# Choosing the pressure for a wanted net spin moment per atom of ThFe2 (cubic Laves)

The net spin moment per atom of ThFe2 (cubic Laves) should come to 1.06 μB, within 0.01 μB. Runs with LDA (VWN) in FLEUR search for the pressure that gives it. All crystal structures had been relaxed with another method, r2SCAN, before these runs. Calculations can be done at 0, 3, 6, 9 and 12 GPa and at no other settings.

First run at 3 GPa: 1.02 μB. The result is too low. To find the direction, a second run is made at 9 GPa, which gives 0.93 μB. The linear estimate from the last two runs is about 0.3 GPa, so the next run is at 0 GPa, the nearest setting: 1.05 μB. With this result inside the tolerance, the search is complete.